At which biaxial strain in the (0001) plane does the band gap of SiC (P-6m2) reach 0.96 eV, within 0.02 eV? Calculations with LDA in SIESTA answer this. Runs can only be done at 0, +1.2, +2.4 and +3.6 %. Nothing in between is available.

We start at 0 % and obtain 1.37 eV. With the first run at an extreme setting giving too high a value, there was only one way to go, and +1.2 % was run next, giving 1.24 eV.

From a linear estimate through the last two points, the target lies near +3.8 %. The closest available setting, +3.6 %, yields 0.97 eV. This meets the tolerance, which ends the search after three runs.